## Tuning the density of CaCoNiGe2 (I-4m2) through the biaxial strain in the (001) plane

To find the biaxial strain in the (001) plane at which CaCoNiGe2 (I-4m2) attains a density of 6.160 g/cm³, within 0.010 g/cm³, we performed a series of PET-OMat-S calculations with UPET 0.3.1. Since runs are possible only at -3, -2, -1 and 0 %, the answer is restricted to these values.

The search started from 0 %, which gives a value of 6.079 g/cm³.

It is known that stretching a crystal usually lowers its density. As the current result was too low, this pointed to −2 % as the next setting, and the run there gave 6.184 g/cm³.

The target therefore lies between the results at −2 % and 0 %, so the next calculation was made at −1 %, between the two. It gives 6.131 g/cm³.

Between the neighbouring settings −2 % and −1 % the result passes the target of 6.160 g/cm³, yet neither setting gives a value within the tolerance, so the search concluded without a match. The nearer result belongs to −2 % (6.184 g/cm³), and interpolating linearly suggests the target would be met at about −1.5 %.